Which of these 10 crystals that contain gallium has a formation energy of -0.6631 eV/atom, within 0.0300 eV/atom? We find out by running TPSS in VASP on one candidate at a time. Earlier calculations tell us the volume per atom of all the candidates. Let us write them down.

```
candidate,volume per atom (Å³)
GaIn7N8 (Pmm2),15.425
Ga3Ni5 (Cmmm),11.542
Ga2TeSe (P4/mmm),22.813
KGaIn2 (F-43m),26.631
Ga6SbP5 (P3m1),21.950
AlGaIn2O6 (P-6m2),11.451
Al3GaFe2 (C2),12.643
AlGaIn4Sb6 (Cm),33.724
Al2Ga3InSb6 (P3m1),30.607
Al3GaRu2 (C2),13.879
```

We lean on a trend from earlier results. In crystals that contain gallium, the ones with a larger volume per atom mostly show a higher formation energy, and that tells us where to look. The first candidate is Ga2TeSe, which gives -0.0824 eV/atom. That lands too high. We choose GaIn7N8, which has a smaller volume per atom of 15.425 Å³, and get 0.0518 eV/atom. That goes against the rule of thumb: GaIn7N8 takes us away from the target. Clearly volume per atom isn't the whole story, so we continue. Since we're above the target, we try AlGaIn2O6, with its smaller volume per atom of 11.451 Å³. It gives -2.0673 eV/atom. The linear estimate from our last two results points to a volume per atom of about 14.084 Å³. We take Al3GaRu2, nearest at 13.879 Å³, and get -0.6460 eV/atom. So this is the crystal we are looking for, and we stop after four runs.